This section looks for the pressure that brings the volume per atom of NiAs (NiAs type) to 13.704 Å³ within 0.030 Å³. Each run is an r2SCAN calculation in VASP 6.6.1. Calculations are limited to this set: 0, 2, 4 and 8 GPa.

We start at 0 GPa and get 14.071 Å³. The result so far is too high. Since pressure lowers the volume per atom, the next run uses 4 GPa, which gives 13.721 Å³. That is close enough to 13.704 Å³, and the search ends after two runs.